We want the pressure at which the band gap of MgZnSeS (P3m1) reaches 3.03 eV, within 0.02 eV. HSE06@PBE calculations in GPAW answer this. r2SCAN provides the relaxed structures. The calculations here start from them. Only a fixed set of settings is available: 0, 1.5, 3 and 6 GPa.

The search starts at 0 GPa, with a result of 2.93 eV. With the first run placed at the extreme end of the range and its result too low, the search could only move in one direction. 1.5 GPa was therefore tried next, giving 3.04 eV. This is close enough. We end the search here.